## A crystal with the wanted band gap among crystals of space group Amm2

Question: which of 10 crystals of space group Amm2 reaches a band gap of 2.370 eV, to within 0.060 eV? Candidates are run one after another with PBEsol in VASP 6.6.1.

Here is the mean atomic mass of every candidate, known beforehand:

| candidate | mean atomic mass (u) |
|---|---|
| Cr3Pt2Re3 | 138 |
| PdIr5SiGe2 | 138 |
| ZnCd3S4 | 66 |
| NiPdSi | 64 |
| Zr2TiGe3O9 | 39 |
| Mg2ZnCdO4 | 36 |
| Mn5FeSn2 | 71 |
| SrHf2PbS6 | 84 |
| TaMnFe | 97 |
| TaSb2PO10 | 44 |

Among crystals of space group Amm2, a higher mean atomic mass has mostly gone with a smaller band gap in earlier results, and the search uses that as a guide.

The first candidate is PdIr5SiGe2, with a band gap of 0.000 eV. The result is below the target, so the next candidate should have a lower mean atomic mass. Zr2TiGe3O9, with 39 u, comes out at 2.348 eV. That matches the target of 2.370 eV, so the search ends here.